**The substitution energy of silicon-doped crystals: looking for a target value**

Out of 11 silicon-doped crystals, I looked for one with a substitution energy of -3.200 eV, within 0.100 eV. Each candidate was calculated in turn using SevenNet-l3i5 in SevenNet.

The table below lists the change in volume per atom of each candidate, taken from earlier calculations.

| candidate | crystal structure | defect | change in volume (%) |
|---|---|---|---|
| TaBiSN2 | P-6m2 | Si-doped, cell of 30 atoms | -1.4 |
| Al5GaN6 | R3 | Si-doped, cell of 48 atoms | -0.4 |
| Al2Ga3As5 | R3m | Si-doped, cell of 30 atoms | -0.4 |
| TiAl2 | I4_1/amd | Si-doped, cell of 24 atoms | -1.0 |
| TiC | rock salt | Si-doped, cell of 54 atoms | 2.0 |
| AlTlF4 | I4/mcm | Si-doped, cell of 24 atoms | 2.9 |
| FeCo2Ge | Heusler | Si-doped, cell of 32 atoms | -0.7 |
| BaCu2AsP | I4mm | Si-doped, cell of 25 atoms | -2.3 |
| ZnGeN2 | R3m | Si-doped, −0.8% biaxial strain in the (0001) plane, cell of 28 atoms | 3.0 |
| Th2GaH4 | I4/mcm | Si-doped, cell of 42 atoms | -0.4 |
| Al3GaAs3P | R3m | Si-doped, cell of 32 atoms | -0.4 |

Among silicon-doped crystals, previous results show that the substitution energy is mostly higher where the change in volume per atom is larger, so the choice was guided by the change in volume per atom.

I began with Si-doped ZnGeN2, which gives 3.529 eV. The value is above the target, so the next candidate has a smaller change in volume per atom. This is Si-doped TaBiSN2 (-1.4 %), which gives -3.266 eV. This is within the tolerance, so this crystal is the one that was being looked for.